We want the biaxial strain in the (111) plane at which ZnTe (zinc blende) has a minimum direct gap of 1.32 eV, give or take 0.01 eV. The runs below use PBE in GPAW. The crystal structures were relaxed beforehand with PBEsol, not with the method used for these values. Only the following settings are available for the runs: -0.5, 0, +0.5 and +1 %.

Starting at 0 %, the run gives 1.39 eV. Too high, but a single run doesn't show the trend. A second run at +1 % gives 1.25 eV. The linear estimate through the last two runs is about +0.50 %. Running the nearest setting, +0.5 %, gives 1.32 eV. That is within the tolerance, so the search stops here.